Pressure as a control on the lattice parameter a of ScV3As5 (P-62m)

This section traces a search for the pressure at which the lattice parameter a of ScV3As5 (P-62m) equals 7.85 Å, within 0.01 Å, based on PBEsol calculations performed in Quantum ESPRESSO. No settings other than 0, 2, 4 and 6 GPa were considered in the runs.

The first run, at 0 GPa, gives 7.95 Å. The current value is too high, and the physics offers a clear guide here: pressure usually shortens the lattice parameters. Following this, the search turns to 2 GPa, where the value is 7.89 Å.

From a linear estimate based on the last two runs, the target should lie near 3.3 GPa. A run at the nearest available setting, 4 GPa, gives 7.83 Å. Between the adjacent settings 2 GPa and 4 GPa, the results enclose the target of 7.85 Å, but each lies outside the tolerance, so no setting qualifies. The closest result, 7.83 Å, comes from 4 GPa. A linear estimate puts the crossing at about 3.3 GPa.